I looked for one of 11 sheets that contain tin with an electron affinity of 4.71 eV within 0.10 eV, calculating the candidates one by one with PBE0@PBE in GPAW. Bear in mind that the structures were relaxed with a different method, PBE+D3(BJ), before these runs. The candidates' band gaps, from calculations done earlier, are set out in this table:

| candidate | form | band gap (eV) |
|---|---|---|
| SnO | 2 layers | 3.494 |
| SnSe2 | 3 layers | 1.899 |
| HfSn2Se6 | 2 layers | 1.571 |
| PtSnS4 | single layer | 2.748 |
| GeSnS4 | 3 layers | 2.305 |
| Sn2SeS3 | 3 layers | 2.588 |
| BaSnF4 | single layer | 5.867 |
| Sn3Se2S4 | 2 layers | 2.247 |
| SnS2 | single layer | 3.089 |
| PtSnSe2S2 | single layer | 2.680 |
| SnPbO2 | 2 layers | 2.492 |

Among sheets that contain tin, a larger band gap usually goes with a smaller electron affinity, at least in earlier results. That steered which candidates I picked.

SnO was calculated first and gave an electron affinity of 2.64 eV. The value falls short, which calls for a smaller band gap. SnSe2, with 1.899 eV, gave 4.83 eV. Going by a straight line through the last two results, the target should lie at a band gap near 1.986 eV. I chose Sn3Se2S4 (2.247 eV), the closest of those not yet tried, and got 4.72 eV. This crystal fits the target, so no further candidates needed checking.